We search for the pressure that sets the lattice parameter c of Zn3GaInO6 (R3m) to 41.600 Å within 0.060 Å. Each run uses PBE in VASP 6.6.1. Calculations are available only at 0, 5, 10 and 15 GPa.

We start at 0 GPa. This gives 42.053 Å. The current result is too high. It is known that pressure usually shortens the lattice parameters. This points to 10 GPa, which yields 41.203 Å. Fitting a straight line to the last two points gives roughly 5.3 GPa. The nearest setting we can use is 5 GPa. It returns 41.597 Å. The target, 41.600 Å, is thus met within the tolerance. In total the search took three runs.